We search for the biaxial strain in the (0001) plane that gives Ga4PbTe7 (P-3m1) a mean nearest-neighbour distance of 2.8089 Å within 0.0020 Å. The mean nearest-neighbour distance is calculated with PBE+D3(BJ) in VASP. Only the settings -4.5, -3, -1.5 and 0 % are available for calculation.

A first calculation at 0 % gives 2.8571 Å. The search has so far given a value that is too high. We used the fact that stretching a crystal usually moves its atoms apart to choose the next setting. That setting is −3 %. The result is 2.8217 Å.

Drawing a straight line through the last two runs gives about −4.1 %. At −4.5 %, the nearest available setting, the result is 2.8101 Å. This is within the tolerance. The search is complete.

The table below lists all runs described above in the order in which they were made.

<table>
<tr><th>strain (%)</th><th>mean nearest-neighbour distance (Å)</th></tr>
<tr><td>0</td><td>2.8571</td></tr>
<tr><td>−3</td><td>2.8217</td></tr>
<tr><td>−4.5</td><td>2.8101</td></tr>
</table>